### Target density: candidates from crystals that contain palladium

Aim: find among 11 crystals that contain palladium one whose density is 14.284 g/cm³, within 0.300 g/cm³. Candidates are run one by one with PBEsol in GPAW. For guidance, the known mean atomic mass of each candidate:

| candidate | structure | mean atomic mass (u) |
|---|---|---|
| PdGe | CsCl type | 90 |
| Cs2PdCl4 | P4/mmm | 73 |
| LiPd2Sb | Heusler | 85 |
| MnFeCo3Pd3 | P2/m | 76 |
| NiPdPtRu | Pmmm | 115 |
| Pd2SiGe | Pmma | 78 |
| Co2Ni2PdPt3 | P4mm | 116 |
| Pd2Ru2Si3Ge | Pm | 71 |
| TiPdSi2 | P2_1/m | 53 |
| Au3Pd3Sn2 | Pmm2 | 143 |
| Pd2PtIrSi2Ge2 | Pm | 100 |

For crystals that contain palladium, earlier data show a higher density mostly accompanying a higher mean atomic mass. That trend informs which candidate comes next. First up is Pd2Ru2Si3Ge, which gives 8.359 g/cm³. That is too low, so a crystal with a higher mean atomic mass is next: NiPdPtRu, whose mean atomic mass is 115 u. It gives 14.283 g/cm³. This crystal meets the target of 14.284 g/cm³, so no further candidates need checking.